The pressure is varied for ZrHfO4 (P-4m2). The aim is a lattice parameter c of 5.252 Å, with a tolerance of 0.008 Å. VASP computes each run with PBE. The available settings are 0, 3, 6, 9 and 12 GPa. No others can be used.

The search begins at 12 GPa. This gives 5.101 Å.

The value so far is too low. We know that pressure usually shortens the lattice parameters. The next setting is therefore 9 GPa. It gives 5.133 Å.

From the last two runs, a straight line gives about -2.2 GPa. We take 0 GPa, the nearest setting. It returns 5.255 Å.

This is close enough. The search is complete after three runs.

The runs are summarized in the following table. They appear in the order in which they were carried out.

```
pressure (GPa),c (Å)
12,5.101
9,5.133
0,5.255
```